# A target density among crystals of space group I4/mmm

One at a time, 9 crystals of space group I4/mmm are calculated with PBEsol in the unnamed plane-wave code until one shows a density of 9.0 g/cm³, within 0.4 g/cm³. Each candidate's mean atomic mass is known beforehand and appears in the table below.

| candidate | mean atomic mass (u) |
|---|---|
| YPd2Si2 | 72 |
| YSc2InAs4 | 74 |
| Al3Mo | 44 |
| TiGa2 | 62 |
| Al | 27 |
| Al3Mo2 | 55 |
| FeNi4Pt3 | 109 |
| V4W3 | 108 |
| MnFePt6 | 160 |

Since earlier results for crystals of space group I4/mmm show a higher mean atomic mass mostly going with a higher density, the candidates are chosen accordingly.

For Al, the first candidate, the result is 2.8 g/cm³. That is too low, so a crystal with a higher mean atomic mass comes next: YSc2InAs4, whose mean atomic mass is 74 u. It gives 5.6 g/cm³. The value falls short, so the choice falls on a higher mean atomic mass: V4W3 (108 u) yields 12.7 g/cm³. Taken together, the results so far and the rule guiding the search place the sought crystal at a mean atomic mass between 74 u and 108 u. None of the candidates not yet computed falls in that range, so the search closes after three runs without a match. The nearest value came from YSc2InAs4, at 5.6 g/cm³.